The strain along [0001] under uniaxial stress is adjusted until the mean nearest-neighbour distance of HfSiC2 (R3m) lies within 0.001 Å of 1.965 Å. Each run uses r2SCAN as implemented in VASP. Only the settings -2, -1, 0, +1 and +2 % are accessible in the calculations.

The first run, at -2 %, gives 1.953 Å.

The last result was too low. The correction follows from the fact that stretching a crystal usually moves its atoms apart. The next run was made at 0 %. This gave 1.965 Å. The result meets the target of 1.965 Å within the tolerance. No further run is needed, and the search ends after two runs.